### Finding a crystal with a set surface energy among films with (101) faces that contain silicon

The target is a surface energy of 1.59 J/m², within 0.06 J/m². The candidates are 13 films with (101) faces that contain silicon. Each run uses PET-OMat-S in UPET on one candidate.

The table shows the mean nearest-neighbour distance for each candidate. These values were obtained in earlier calculations.

```
candidate       crystal structure    film  mean nearest-neighbour distance (Å)
CeFe2Si2(101)              I4/mmm  10.9 Å                                2.360
WSi2(101)                  I4/mmm   9.0 Å                                2.574
NiSi(101)                  P4/mmm  10.1 Å                                2.406
Cu2SiO4(101)                I-42m   3.9 Å                                1.703
CoNiSi4(101)               P4/mmm   9.3 Å                                2.302
Ta2Si(101)                 I4/mcm   7.8 Å                                2.581
NiRuSi4(101)               P4/mmm   9.6 Å                                2.352
EuCo2Si2(101)              I4/mmm   7.3 Å                                2.347
Co2NiSi6(101)              I4/mmm   7.4 Å                                2.305
VMo4Si2Ge(101)             I4/mcm   6.5 Å                                2.540
Pt2Si(101)                 I4/mmm   9.8 Å                                2.422
CoIrSi4(101)               P4/mmm   6.4 Å                                2.318
LaMn2Si2(101)              I4/mmm  11.1 Å                                2.487
```

Among films with (101) faces that contain silicon, a larger mean nearest-neighbour distance mostly goes with a higher surface energy. The search uses this to pick candidates.

The search starts with CoNiSi4(101). The result is 1.31 J/m². The target is higher than this. A larger mean nearest-neighbour distance is needed. NiSi(101), with 2.406 Å, yields 0.68 J/m². The result for NiSi(101) moved away from the target, against the rule of thumb. So the mean nearest-neighbour distance is not all that counts. The search goes on. We need a higher value and turn to Ta2Si(101), with a larger mean nearest-neighbour distance of 2.581 Å. It returns 2.52 J/m². A straight line through the last two results puts the target at a mean nearest-neighbour distance of about 2.493 Å. Among the remaining candidates, LaMn2Si2(101) comes nearest, at 2.487 Å. It gives 1.61 J/m². The tolerance is met. The search ends after four runs.